### What biaxial strain in the (0001) plane gives ScGaN2 (R-3m) the mean nearest-neighbour distance we are after

At what biaxial strain in the (0001) plane does the mean nearest-neighbour distance of ScGaN2 (R-3m) reach 2.150 Å, to within 0.002 Å? Calculations with PET-OMAD-S in UPET 0.3.1 answer the question. Only certain settings are open to the calculations here, namely -1, 0, +1 and +2 %.

The opening run is made at 0 % and returns 2.163 Å. So far the value is too high. Since stretching a crystal usually moves its atoms apart, the next setting to try is −1 %, which gives 2.151 Å. That lies within the tolerance, and no further runs are needed.